Search among films with (001) faces for a target net spin moment per atom

Which of 11 films with (001) faces has a net spin moment per atom of 0.32 μB, within 0.03 μB? The net spin moment per atom is calculated with r2SCAN in the unnamed code, one candidate at a time. Before these calculations, the structures were relaxed with PBEsol, which is not the method used here.

From earlier calculations, the candidates have the following values of density of states near the Fermi level.

| candidate | crystal structure | film | DOS within 0.2 eV of the Fermi level (states/eV per atom) |
|---|---|---|---|
| Ni2Pt(001) | Immm | 15.5 Å | 1.135 |
| CoRh2Ru(001) | – | 8 Å, Ru at the surface | 1.324 |
| FeGe(001) | P2_13 | 11.5 Å | 0.656 |
| NbMnSi2(001) | P2_1 | 14.3 Å | 0.507 |
| NbVSe4(001) | P2_1/c | 11.5 Å | 0.418 |
| Sr2VO4(001) | I4/mmm | 18.8 Å | 0.317 |
| SrCaVO4(001) | – | 13 Å, Ca at the surface | 0.411 |
| CoPtRh2(001) | – | 8 Å, Pt at the surface | 1.010 |
| VInO3(001) | Pnma | 10.4 Å | 0.282 |
| FeMoSi2(001) | P2_1 | 9.4 Å | 0.565 |
| Ni4Pt3Ru2(001) | – | 12 Å, Ru at the surface | 1.106 |

Earlier results for films with (001) faces show that those with a higher density of states near the Fermi level mostly have a larger net spin moment per atom. This guides the choice of candidates.

The calculation for CoPtRh2(001), the first candidate, gives a net spin moment per atom of 0.90 μB. The result exceeds the target, so the search turns to a lower density of states near the Fermi level. With VInO3(001), whose density of states near the Fermi level is 0.282 states/eV per atom, the value is 0.30 μB. This crystal is the one sought, and the search ends here.